# Matching a wanted maximum zone-centre phonon frequency without LO shift among crystals of space group I4/mcm that contain indium

This section looks for one among 13 crystals of space group I4/mcm that contain indium with a maximum zone-centre phonon frequency without LO shift of 158 cm⁻¹, within 7 cm⁻¹. Candidates are calculated one at a time with r2SCAN in the unnamed code.

The following table collects known values. It lists the mean nearest-neighbour distance of each candidate, as found in earlier calculations.

```
candidate  mean nearest-neighbour distance (Å)
RbInTe2                                 3.0582
GaInTe2                                 2.8369
InTlS2                                  2.7114
KInS2                                   2.7136
In2Ag                                   2.9303
In2Ni                                   2.7067
CsInS2                                  2.7515
NaInTe2                                 3.0105
Th2In                                   3.2254
InAgS2                                  2.6408
KInTe2                                  3.0481
In2Cu                                   2.7685
RbInS2                                  2.7256
```

Among crystals of space group I4/mcm that contain indium, the mean nearest-neighbour distance and the maximum zone-centre phonon frequency without LO shift mostly move in opposite directions. So a larger mean nearest-neighbour distance points to a lower maximum zone-centre phonon frequency without LO shift. This guides the next choice.

The first candidate is KInTe2. Its maximum zone-centre phonon frequency without LO shift comes out as 187 cm⁻¹. The value is too high. So the search moves to a larger mean nearest-neighbour distance. The next candidate is RbInTe2 (3.0582 Å), which gives 185 cm⁻¹. Since this is too high, Th2In is chosen next. Its mean nearest-neighbour distance, 3.2254 Å, is larger. It gives 158 cm⁻¹. That matches the target. No further crystal needs to be checked.